# Dependence of the transverse strain of MgScNO (P4/mmm) on strain along [001] under uniaxial stress

For MgScNO (P4/mmm), the strain along [001] under uniaxial stress is adjusted until the calculated transverse strain lies within 0.06 % of -0.56 %. All runs use r2SCAN in VASP. Runs can be performed at -2.4, -1.2, +1.2 and +2.4 %, and at no other setting.

Starting at -1.2 %, the result is 0.28 %.

It is known that a crystal that is stretched in one direction usually shrinks across it. With the present value too high, the next run uses +1.2 % and gives -0.27 %.

A straight line through the two most recent runs puts the target at roughly +2.5 %. The next run uses +2.4 %, the closest possible setting, and yields -0.52 %.

The tolerance is met, and no further runs are needed. The search took three runs.